At which biaxial strain in the (100) plane does GeO2 (rutile) attain a density of 6.22 g/cm³, to within 0.01 g/cm³? This was determined from r2SCAN+D3(BJ) calculations performed with VASP. Calculations are available only at the following settings: -0.75, 0, +0.75 and +1.5 %.

An initial calculation at +0.75 % yields 6.15 g/cm³. It is known that stretching a crystal usually lowers its density. As the value so far was too low, the search moved to -0.75 %, where the result was 6.23 g/cm³. This lies within the tolerance of the target value, and the search therefore stops here.